The question for this entry: at which strain along [001] under uniaxial stress does the mean nearest-neighbour distance of TiAl8CuRh2 (Cmmm) reach 2.54 Å, within 0.01 Å? We answer it with PET-OMAD-S calculations in UPET. Calculations can be done at -1.5, 0, +1.5 and +3 %, and at no other setting.

The first run, at 0 %, gives 2.56 Å. The value so far is too high. Since stretching a crystal usually moves its atoms apart, the next setting to try is -1.5 %, which gives 2.54 Å. That is close enough to 2.54 Å to count, so the search ends after two runs.